**Selecting from bromine-doped crystals by change in volume per atom**

Using PET-MAD-S 1.6+D3(BJ) in UPET, the change in volume per atom is calculated candidate by candidate until one of the 10 bromine-doped crystals comes within 0.070 % of 1.112 %.

For each candidate, the distance to the site's neighbours is already known from earlier calculations:

```
candidate  crystal structure                                                                defect  mean distance to neighbours (Å)
WMoSe2S2                 R3m                                            Br-doped, cell of 24 atoms                            2.593
SnS2               CdI2 type  Br-doped, +1.6% biaxial strain in the (0001) plane, cell of 27 atoms                            2.863
HfSe2              CdI2 type    Br-doped, −3% biaxial strain in the (0001) plane, cell of 27 atoms                            2.766
SnSe2              CdI2 type                                            Br-doped, cell of 27 atoms                            2.917
W4TeSe6S                P3m1                                            Br-doped, cell of 48 atoms                            2.563
Sb2Te2Se                 P-1                                            Br-doped, cell of 30 atoms                            3.183
MoSeS                    R3m    Br-doped, −3% biaxial strain in the (0001) plane, cell of 36 atoms                            2.569
Zr3Se4S2                  R3                                            Br-doped, cell of 36 atoms                            2.847
GaTlTeSe                 R3m                                            Br-doped, cell of 28 atoms                            2.703
W3MoTe8                 Pmm2                                            Br-doped, cell of 24 atoms                            2.573
```

Among bromine-doped crystals, a larger distance to the site's neighbours has mostly gone with a larger change in volume per atom in earlier results, and the search uses this as a guide.

For Br-doped Sb2Te2Se, the first candidate, the result is 1.514 %. Too high. The search turns to Br-doped SnSe2, whose distance to the site's neighbours of 2.917 Å is smaller, and finds 1.097 %. The target of 1.112 % is met by Br-doped SnSe2, at 1.097 %, and the search ends after two runs.